To locate the pressure giving a minimum direct gap of 1.65 eV (within 0.02 eV) for Au2S (Pn-3m), a series of PBEsol calculations was run in VASP 6.6.1. The grid of settings comprised 0, 1.5, 3 and 6 GPa only.

The first run, at 1.5 GPa, gave 1.86 eV.

Since the value was above the target and one run gave no indication of direction, a second calculation was performed at 0 GPa, yielding 1.94 eV.

A straight line through the last two runs reached the target at about 5.4 GPa. The nearest available setting was 6 GPa, which gave 1.64 eV.

With this result inside the tolerance, the search ended.